# Finding the biaxial strain in the (0001) plane that gives AlNi (R-3m) a target density

This search asks at which biaxial strain in the (0001) plane the density of AlNi (R-3m) reaches 5.28 g/cm³, within 0.02 g/cm³. PBE calculations in SIESTA 5.4.2 answer it. A run is possible at 0, +1.5, +3 and +4.5 %, and at no setting in between or beyond.

At +1.5 %, the first calculation yields 5.51 g/cm³.

The current value is too high, and stretching a crystal usually lowers its density. The search therefore continues with +3 %, where it finds 5.39 g/cm³.

Drawing a straight line through the last two results, we expect the target at about +4.4 %. The run at +4.5 %, the nearest option, yields 5.28 g/cm³.

The result is close enough to the target, and no further run is needed.